## Selecting from films that contain aluminium by electron affinity

The question is which of 10 films that contain aluminium reaches an electron affinity of 4.05 eV, within 0.09 eV. We answer it by calculating one candidate after the other with HSE06 in VASP. The crystal structures used here had been relaxed beforehand with PBE.

Below is the band gap of each candidate, taken from earlier calculations.

| candidate | crystal structure | film | band gap (eV) |
|---|---|---|---|
| Al2GaAs2P(010) | Imm2 | 12.0 Å | 1.78 |
| Al4InAs2P3(010) | Cm | 4.0 Å | 2.80 |
| Al6As5P(10-10) | P31m | 18.1 Å | 2.20 |
| AlIn4As5(010) | Cm | 6.5 Å | 1.10 |
| RbAlF4(100) | P4/mbm | 10.4 Å | 7.95 |
| AlGaSbP(11-20) | P3m1 | 4.1 Å | 2.29 |
| AlGa2SbP2(11-20) | P3m1 | 8.1 Å | 1.62 |
| ScAlGaN3(010) | Imm2 | 4.4 Å | 2.92 |
| Al2O3(0001) | R-3c | 4.4 Å | 4.84 |
| Al2Ga2InAs5(010) | Cm | 4.1 Å | 2.39 |

A useful guide comes from earlier results for films that contain aluminium. Those with a larger band gap mostly have a smaller electron affinity, so we pick candidates with this in mind.

The search opens with Al2O3(0001). Its electron affinity is 1.91 eV. This is too low, so we turn to a crystal with a smaller band gap: AlIn4As5(010), whose band gap is 1.10 eV. It gives 4.32 eV. By a straight-line estimate, we want a band gap of about 1.52 eV. The remaining candidate closest to this is AlGa2SbP2(11-20), at 1.62 eV, and it gives 3.85 eV. After three runs, the search ends without a match. Taken together, the results so far and the rule that guided the search place the wanted crystal at a band gap between 1.10 eV and 1.62 eV, yet none of the untried candidates falls in that range. The closest result was that of AlGa2SbP2(11-20), at 3.85 eV.